I search 10 crystals that contain samarium for a net spin moment per atom of 1.4 μB, within 0.1 μB, calculating each candidate in turn with PBEsol in the unnamed code. The mean nearest-neighbour distance of each candidate is known from earlier calculations and is listed below.

| candidate | structure | mean nearest-neighbour distance (Å) |
|---|---|---|
| SmCoAsF | P4/nmm | 2.38 |
| SmClO | P4/nmm | 2.54 |
| Ba2SmCu3O7 | Pmmm | 2.07 |
| PrSmO3 | P3m1 | 2.33 |
| Sm2NbVO8 | I-4 | 1.89 |
| Sm2AgAuSb4 | P-4m2 | 3.00 |
| SmGa3Pt | I-4m2 | 2.64 |
| SmYO2F2 | R3m | 2.31 |
| NdSm | NiAs type | 3.56 |
| NdSmZn2 | Heusler | 3.13 |

Earlier results for crystals that contain samarium show that those with a larger mean nearest-neighbour distance mostly have a larger net spin moment per atom. I use this to choose the next candidate. The search begins with SmGa3Pt. Its net spin moment per atom is 1.2 μB. The result is below the target. Next is Sm2AgAuSb4, with a larger mean nearest-neighbour distance of 3.00 Å, which gives 1.4 μB. With this crystal the search is complete after two runs.